Among 13 crystals of three elements, we are looking for a minimum direct gap of 4.414 eV, within 0.100 eV, calculating one candidate after another with HSEsol in VASP. All geometries come from an earlier relaxation with r2SCAN.

The mean atomic mass is already known for every candidate and is listed below.

<table>
<tr><th>candidate</th><th>structure</th><th>mean atomic mass (u)</th></tr>
<tr><td>Mg3Te2Se</td><td>Imm2</td><td>67.8</td></tr>
<tr><td>BiSbSe3</td><td>R3m</td><td>113.5</td></tr>
<tr><td>Hf3TiO8</td><td>Amm2</td><td>59.3</td></tr>
<tr><td>GaCuS2</td><td>I-42d</td><td>49.3</td></tr>
<tr><td>SnSiO4</td><td>Imm2</td><td>35.1</td></tr>
<tr><td>Pb5Se2S3</td><td>Immm</td><td>129.0</td></tr>
<tr><td>MgCdS2</td><td>R3m</td><td>50.2</td></tr>
<tr><td>ZrTi3O8</td><td>C222</td><td>30.2</td></tr>
<tr><td>Cd4SeS3</td><td>Pm</td><td>78.1</td></tr>
<tr><td>ZnSnO3</td><td>R-3</td><td>46.4</td></tr>
<tr><td>GaB4N5</td><td>R3m</td><td>18.3</td></tr>
<tr><td>MgSnN2</td><td>R3m</td><td>42.8</td></tr>
<tr><td>Mg4CdO5</td><td>I-4m2</td><td>29.0</td></tr>
</table>

For crystals of three elements, past results suggest that a smaller minimum direct gap usually comes with a higher mean atomic mass. We pick candidates with that in mind. The search opens with BiSbSe3. Its minimum direct gap is 0.575 eV. That is too low, so we moved to a crystal with a lower mean atomic mass: Mg4CdO5, at 29.0 u. It gives 3.260 eV. To bring the value up to the target, we chose a crystal with a lower mean atomic mass, namely GaB4N5 at 18.3 u. The result is 4.414 eV. That matches the target of 4.414 eV, so this crystal is our answer and the search is done.